## A crystal among crystals of four elements with the target minimum direct gap

To find which of 11 crystals of four elements has a minimum direct gap within 0.1 eV of 0.8 eV, I calculated the candidates in turn with PBEsol, using GPAW.

I already had the mean nearest-neighbour distance of every candidate from previous calculations, listed below.

| candidate | structure | mean nearest-neighbour distance (Å) |
|---|---|---|
| Al2InP2N | I-4m2 | 2.2033 |
| ZrTiSi2O8 | I-4m2 | 1.7081 |
| TiZnCu2S4 | I-42m | 2.2804 |
| Sc2SnPbO6 | Pmm2 | 2.0591 |
| ScFe2BiO6 | R3 | 1.9881 |
| Al2InAsP2 | P3m1 | 2.4193 |
| Ag2GePbO4 | Ama2 | 1.9816 |
| Zr2SiSnO8 | Imm2 | 1.9138 |
| NaTi2BiO6 | Fm-3m | 2.0888 |
| LaScAl2O6 | Fm-3m | 2.0077 |
| ZrHf2SiO8 | Amm2 | 1.9143 |

From what we already know about crystals of four elements, a smaller minimum direct gap usually comes with a larger mean nearest-neighbour distance. That guided the next pick. I began with Zr2SiSnO8 and found a minimum direct gap of 2.5 eV. The result exceeded the target, and a candidate with a larger mean nearest-neighbour distance was chosen, TiZnCu2S4 at 2.2804 Å. This gave 0.8 eV. So this one fits, and I did not need to look further.